## Selection among crystals of space group R3m by density of states near the Fermi level

Here the aim was a density of states near the Fermi level of 0.16 states/eV per atom, within 0.03 states/eV per atom, among 9 crystals of space group R3m. Each candidate was calculated in turn at the BLYP level in SIESTA 5.4.2. The crystal structures used here had previously been relaxed with PBE. Known values of the mean atomic mass for all candidates are given in the following table.

```
candidate,mean atomic mass (u)
Fe2CoPt,91.43
Fe2CoPd,69.26
Zn4CuO5,40.51
HfTaNb2C3,83.04
CaZrPN,44.07
TiTaNb2C3,64.38
B4AsPN2,22.14
TaNb2MoC3,71.25
TaNb2VC3,64.82
```

In earlier results for crystals of space group R3m, those with a higher mean atomic mass were mostly found to have a higher density of states near the Fermi level, and the candidates were selected accordingly.

With TaNb2VC3 as the first candidate, the density of states near the Fermi level is 0.48 states/eV per atom. With the value above the target, we turned to CaZrPN, whose mean atomic mass is lower at 44.07 u, giving 0.15 states/eV per atom. No other candidates were needed, because this crystal meets the target of 0.16 states/eV per atom within the tolerance.